### Finding the crystal among crystals with the wurtzite structure with the wanted volume per atom

The task is to pick out, from 12 crystals with the wurtzite structure, one with a volume per atom of 22.768 Å³ within 0.500 Å³. The candidates are calculated singly with r2SCAN+rVV10 in the unnamed plane-wave code. For guidance we have the mean atomic mass of all candidates, as follows:

```
candidate  mean atomic mass (u)
MgO                        20.2
GaP                        50.3
SiGe                       50.4
ZnO                        40.7
BN                         12.4
SnC                        65.4
GaAs                       72.3
MgS                        28.2
CdS                        72.2
AlN                        20.5
AlP                        29.0
ZnS                        48.7
```

Previous calculations on crystals with the wurtzite structure show a pattern: where the mean atomic mass is higher, the volume per atom is mostly larger as well. This steers our choice.

First up is AlP, with a volume per atom of 20.456 Å³.

That is too low, so we moved to a crystal with a higher mean atomic mass: ZnS, at 48.7 u. It gives 19.360 Å³.

Contrary to the rule of thumb, ZnS took us further from the target. Clearly the mean atomic mass doesn't decide everything, and the search goes on. To bring the value up to the target, we chose a crystal with a higher mean atomic mass, namely SnC at 65.4 u. The result is 15.931 Å³.

With SnC, the value went the wrong way. So the mean atomic mass is only part of the picture, and we continue. Since we fell short, the next candidate is GaAs, whose mean atomic mass is higher at 72.3 u. It comes out at 22.499 Å³.

This is the one we were looking for, found after four runs.